For NiPd4Pt3Si8 (Pm), find the strain along [100] under uniaxial stress that gives a uniaxial stress of −6.435 GPa, to within 0.500 GPa. You compute each setting with MACE-MPA-0 in MACE. You can run the calculation only at -3, -1.5, +1.5 and +3 %.

At +3 %, the first calculation yields 4.802 GPa.

The current value is too high. From physics we know that more stretching needs more tensile stress, so −1.5 % is the sensible next choice. It yields −2.902 GPa.

The last two runs, joined by a straight line, suggest about −3.6 %. The closest available choice is −3 %, and it yields −6.186 GPa.

At −3 % the result, −6.186 GPa, lies within the tolerance. This takes three runs in total.